Calculations with PET-OMAD-S in UPET show at which pressure the elastic constant C44 of LaPb3 (Cu3Au type) comes to 28.9 GPa, within 1.0 GPa. The available settings are 0, 2, 4 and 8 GPa. No others can be used.

The search begins at 0 GPa, with a result of 18.5 GPa.

The search started from an extreme setting. That run gave a value that was too low. All remaining settings therefore lie on one side. The next choice was 2 GPa, which gave 23.6 GPa.

A straight line through the last two runs reaches the target at about 4.1 GPa. The nearest available setting is 4 GPa. It gives 28.7 GPa.

This is close enough to the target of 28.9 GPa. The search stops here.